Our goal was a volume per atom of 14.514 Å³, within 0.030 Å³, for Na2WO4 (spinel). The question was which biaxial strain in the (001) plane gave this, and we found out by calculation with MACE-MPA-0 in MACE. We restricted ourselves to 0, +0.8, +1.6 and +2.4 %, because no calculations could be carried out at any other setting.

The first run, at 0 %, gave 14.296 Å³.

We were too low at this stage. Since stretching a crystal usually gives it more volume, we moved to +0.8 %, on the side that should correct this. That run gave 14.449 Å³.

The direction was right and the step too small. A run further on, at +1.6 %, gave 14.608 Å³.

We had run out of settings to try. The two neighbouring settings +0.8 % and +1.6 % bracketed the target of 14.514 Å³, yet both missed the tolerance. Of the two, +0.8 % came closer, giving 14.449 Å³. A linear estimate between them put the target at roughly +1.13 %.

The table below lists all the runs described above, in the order in which they were made.

```
strain (%)  volume per atom (Å³)
0                         14.296
0.8                       14.449
1.6                       14.608
```